Among 12 crystals that contain titanium, we look for one with a transverse speed of sound of 3.732 km/s, within 0.060 km/s. Each candidate is calculated in turn with PET-OMAD-S in UPET.

The table below gives the known mean atomic mass of every candidate.

```
candidate    structure  mean atomic mass (u)
HfTiTaN3          P3m1                  74.9
TiTa2Si6          C222                  64.3
ZrHfTi2MoN5         Cm                  53.1
TiNbMo2           P2/m                  83.2
TiNbCu6           Pmm2                  65.3
ZrHfTiN3         P-3m1                  59.9
HfTi3Ni4Sn4      P-43m                  86.0
Hf2TiCN2          Imm2                  74.1
Ti2VMoN2          Imm2                  45.1
Zr2Hf2Ti3N7        R3m                  55.8
Ti2AlB6           R-3m                  20.8
Hf4Ti2CN5        P-3m1                  74.3
```

Earlier results for crystals that contain titanium show that those with a higher mean atomic mass mostly have a lower transverse speed of sound. This guides the choice among the candidates. Starting with TiNbCu6, we obtain a transverse speed of sound of 2.672 km/s. The result is below the target. We turn to Ti2VMoN2, whose mean atomic mass is lower at 45.1 u, and obtain 3.748 km/s. This result lies within the tolerance, which identifies the crystal being searched for.